## Finding a target mean nearest-neighbour distance among crystals of space group Cmmm

I want to find which of 12 crystals of space group Cmmm has a mean nearest-neighbour distance of 2.54 Å, within 0.04 Å. I calculate the mean nearest-neighbour distance for one candidate at a time with PET-OMat-S in UPET.

Candidates with their mean atomic mass, known in advance:

```
candidate  mean atomic mass (u)
TiMo3                     83.93
LaAl2Co                   62.95
Pb3Te2S                  151.48
NbW3                     161.11
Ge3SnO8                   38.72
NbAsSe4                   80.62
GdGa2Fe                   88.14
Sn4TeSe3                 104.92
Al4CuRh                   45.73
Al4CuAg                   46.56
MoSnO4                    46.44
MoSe2O9                   33.16
```

Earlier results for crystals of space group Cmmm show that those with a higher mean atomic mass mostly have a larger mean nearest-neighbour distance. I use this to choose the next candidate. Candidate 1 is MoSnO4. Result: 2.05 Å. The result is below the target, so I picked Sn4TeSe3, with a higher mean atomic mass of 104.92 u. Result: 3.04 Å. The last two results point, along a straight line, to a mean atomic mass near 75.38 u. I ran NbAsSe4, whose mean atomic mass is 80.62 u, and got 2.60 Å. The result is above the target, so I picked LaAl2Co, with a lower mean atomic mass of 62.95 u. Result: 2.65 Å. LaAl2Co went the wrong way, contrary to the rule of thumb. Clearly the mean atomic mass is not the only factor. To bring the value down I chose Al4CuAg, whose mean atomic mass of 46.56 u is lower. Its result is 2.56 Å. That matches 2.54 Å within tolerance, so I have my crystal.